### Finding a crystal with a chosen minimum direct gap among films that contain potassium

We have 12 films that contain potassium. We want one with a minimum direct gap of 5.091 eV, give or take 0.200 eV. Each candidate is calculated in turn with PBEsol in the unnamed plane-wave code.

For each candidate, earlier calculations provide the mean nearest-neighbour distance. These values are collected below.

| candidate | crystal structure | film | mean nearest-neighbour distance (Å) |
|---|---|---|---|
| K2PtC2(11-20) | P-3m1 | 10.2 Å | 2.02 |
| K2O(110) | antifluorite | 11.2 Å | 2.67 |
| K2Na3Cl5(100) | I4/mmm | 4.2 Å | 2.74 |
| KSrCO3F(11-20) | P-6m2 | 7.8 Å | 1.82 |
| K4PdPt(11-20) | R-3m | 10.7 Å | 3.17 |
| K2ZnCdBi2(11-20) | P-6m2 | 4.8 Å | 2.88 |
| K2Ge2Pb2O7(10-10) | P-3 | 10.0 Å | 1.96 |
| KNa2SbS4(001) | I-42m | 7.8 Å | 2.58 |
| Cs3K2AgSb2(11-20) | R-3m | 9.3 Å | 3.20 |
| KHgAs(11-20) | P6_3/mmc | 4.5 Å | 2.73 |
| K2NaAlF6(110) | Fm-3m | 11.5 Å | 2.03 |
| KClO3(11-20) | R3m | 17.1 Å | 1.76 |

Among films that contain potassium, a larger mean nearest-neighbour distance mostly goes with a smaller minimum direct gap. Earlier results show this. It guides which candidate to try next.

Starting with K2ZnCdBi2(11-20), we obtain 1.036 eV.

The last result is too low. So the next candidate has a smaller mean nearest-neighbour distance: KClO3(11-20), at 1.76 Å. It gives 5.115 eV.

This is the crystal we wanted. No further candidates are needed.